For PbTiO3 (P4mm), the strain along [110] under uniaxial stress is sought at which the transverse strain amounts to -1.487 %, with a tolerance of 0.100 %. Calculations with r2SCAN in VASP serve to find it. The settings open to calculation are restricted to -1.6, -0.8, +0.8 and +1.6 %.

A first calculation is made at +0.8 %, giving -0.726 %.

The value obtained so far is too high. Since a crystal that is stretched in one direction usually shrinks across it, the next run is made at +1.6 %, which gives -1.457 %.

Since this falls within the tolerance, the search is complete, two runs having been made.